## Finding the pressure that gives BC2N (P222_1) a set volume per atom

At which pressure does the volume per atom of BC2N (P222_1) reach 5.839 Å³, within 0.005 Å³? PBE calculations in VASP 6.6.1 answer this. Runs can be done only at 0, 2, 4 and 6 GPa.

Starting point: 0 GPa, giving 5.929 Å³. So far the result is too high, and pressure lowers the volume per atom. The search therefore moves to 2 GPa and obtains 5.898 Å³. A linear estimate based on the last two runs gives about 5.8 GPa. The closest setting available is 6 GPa, with 5.838 Å³. The result is close enough to 5.839 Å³, and the search ends here.